# Pressure needed for a given volume per atom in GeSn2C (Pmn2_1)

The aim is to find the pressure at which GeSn2C (Pmn2_1) has a volume per atom of 21.345 Å³, within 0.050 Å³. Method: PET-OMat-S in UPET. Calculations can be done at 0, 1, 2 and 3 GPa and at no other setting.

Starting at 0 GPa gives 22.272 Å³. So far the result is too high. Because pressure lowers the volume per atom, the search moves to 1 GPa, which gives 21.950 Å³. A straight line through the two latest runs points to about 2.9 GPa. The run at 3 GPa, closest to it, gives 21.370 Å³. Close enough to the target. Search finished after three runs.